Which of 15 crystals of space group P6_3/mcm had a lattice parameter a of 7.851 Å, within 0.090 Å? The lattice parameter a was calculated for one candidate at a time with r2SCAN in the unnamed code.

The table gives the mean atomic mass of each candidate, known in advance.

| candidate | mean atomic mass (u) |
|---|---|
| Ba3C | 106.00 |
| La5Pb3C | 147.57 |
| Zr5CuPb3 | 126.81 |
| W5Ge3 | 142.14 |
| La5Pb3Br | 155.12 |
| Hf5CuSn3 | 145.79 |
| Ta5C3 | 117.60 |
| Hf5Ge3 | 138.79 |
| Y5Si3Ge | 66.82 |
| La5In3 | 129.88 |
| La5Sn3 | 131.33 |
| Y5Si3C | 60.09 |
| La5Pb3 | 164.52 |
| Ba3N | 106.50 |
| La5Pb3Cl | 150.18 |

For crystals of space group P6_3/mcm, earlier results suggested that a higher mean atomic mass usually meant a larger lattice parameter a, so the search followed that lead.

The calculation for La5Pb3C, the first candidate, gave 9.565 Å.

The value was too high, pointing to a lower mean atomic mass. The next candidate, Ba3C with 106.00 u, gave 7.837 Å.

That was close enough to 7.851 Å, so this crystal was the one the search had been looking for. It took two runs.